This example asks at which share of Si replaced by Ga the distance to the site's neighbours of Si6GeC5 (Cm) equals 1.97 Å, to within 0.01 Å. We answer it by calculations in UPET 0.3.1 with PET-MAD-S 1.6. Calculations are available only at the following settings: 0, 5.56, 8.33 and 16.67 %.

We start at 5.56 % and obtain 1.95 Å. This is too low, and a single run does not show which way to go. So a second run is made at 8.33 %. It gives 1.97 Å. With this, the target of 1.97 Å is met within the tolerance, and the search is complete.